### Identifying, among point defects in crystals that contain sulfur, a crystal with the required change in volume per atom

Among 12 point defects in crystals that contain sulfur, we seek one whose change in volume per atom is -2.2 % within 0.1 %, calculating candidates one by one with CHGNet 0.3.0+D3(BJ) in the chgnet package.

The table below lists the distance to the site's neighbours of each candidate, taken from calculations carried out previously.

| candidate | crystal structure | defect | mean distance to neighbours (Å) |
|---|---|---|---|
| Ga3InS4 | P3m1 | Al-doped, cell of 32 atoms | 2.37 |
| WMoS4 | P-6m2 | 25% Cl | 2.49 |
| HfS3 | P2_1/m | I-doped, cell of 32 atoms | 2.97 |
| Sn4Se5S3 | Cm | P-doped, cell of 24 atoms | 2.59 |
| ZrSnSe2S2 | P3m1 | Ga-doped, cell of 24 atoms | 2.57 |
| CaBe2CS | P3m1 | As-doped, +1.2% biaxial strain in the (0001) plane, cell of 30 atoms | 2.25 |
| Cu2HgGeS4 | I-42m | Ni-doped, cell of 32 atoms | 2.20 |
| SnSeS | P3m1 | 20% P | 2.44 |
| Cu2ZnSnS4 | I-4 | Si-doped, cell of 40 atoms | 2.15 |
| WMo3S8 | Cm | 12.5% Cl | 2.49 |
| MoTeS | P-3m1 | 25% I, −0.8% biaxial strain in the (0001) plane | 2.72 |
| ZrSnS4 | P3m1 | 6.25% Sb | 2.72 |

The choice is guided by earlier results for point defects in crystals that contain sulfur, in which the change in volume per atom is mostly larger where the distance to the site's neighbours is larger.

The calculation for P-doped Sn4Se5S3, the first candidate, yields 0.0 %. To lower the result, a candidate with a smaller distance to the site's neighbours is needed, and As-doped CaBe2CS (2.25 Å) is calculated next, giving 0.6 %. That As-doped CaBe2CS moves the result away from the target indicates that the distance to the site's neighbours is only a partial guide. The search is continued. The next candidate, Si-doped Cu2ZnSnS4, has a smaller distance to the site's neighbours, namely 2.15 Å, since the last result was too high. Its value is -2.2 %. The target of -2.2 % is matched to within the tolerance, and the search among the crystals stops here.